At which biaxial strain in the (100) plane does the strain normal to the plane of CdSn2Pb3S6 (Cmmm) come to -0.400 %, to within 0.040 %? Calculations with PBEsol in VASP 6.6.1 are used to find out. Calculations are available only at the following settings: -1.5, -0.75, +0.75 and +1.5 %.

At -1.5 %, the calculated value is 0.417 %. Given that the present value is too high and that a crystal that is stretched in a plane usually gets thinner across it, the appropriate next setting is -0.75 %. It gives 0.207 %. A linear estimate from the last two points puts the target near +1.42 %. The run at +1.5 %, the closest available setting, gives -0.389 %. This is within the tolerance, and the search ends.